Goal: a mean nearest-neighbour distance of 2.4431 Å for Al3As2P (I-4m2), within 0.0006 Å, by varying the strain along [001] under uniaxial stress. All runs use PBE in Quantum ESPRESSO. The available settings are 0, +1.2, +2.4 and +3.6 %. Runs at other settings are not possible.

Starting at 0 %, the result is 2.4394 Å.

With the value too low, the search moves toward +1.2 % because stretching a crystal usually moves its atoms apart. That run gives 2.4430 Å. That is close enough to 2.4431 Å, and no further runs are made.